This section looks for the strain along [100] under uniaxial stress at which the volume per atom of Ag2PdSn (Pm) comes to 17.313 Å³ (to within 0.009 Å³). The calculations use PBEsol in SIESTA 5.4.2. Only the settings -0.8, 0, +0.8 and +1.6 % are available for calculation.

The first run, at 0 %, gives 17.288 Å³. The current value is too low. It is known that stretching a crystal usually gives it more volume, so the appropriate next step is +1.6 %, for which the value is 17.378 Å³.

The last two points, joined by a straight line, reach the target at about +0.44 %. The closest available setting, +0.8 %, gives 17.332 Å³. No available setting meets the tolerance. The neighbouring settings 0 % and +0.8 % give results on either side of 17.313 Å³, and the closest is +0.8 %, at 17.332 Å³. Interpolating linearly between them, the target would be reached at roughly +0.45 %.